For AlBN2 (Cm), we look for the biaxial strain in the (100) plane that brings the minimum optical phonon frequency to 236.06 cm⁻¹, within 0.30 cm⁻¹. The runs are done with PBEsol in VASP. Runs can only be done at -1.6, -0.8, 0, +0.8 and +1.6 %. Nothing in between is available.

Starting at 0 %, the calculation returns 238.22 cm⁻¹. The first value lies above the target. Which way to move is not yet known, so a second run follows at +0.8 %, with 241.89 cm⁻¹. The linear estimate from the last two runs puts the target near -0.47 %. We run at -0.8 %, the closest setting, and obtain 236.02 cm⁻¹. This lies within the tolerance, and the search ends.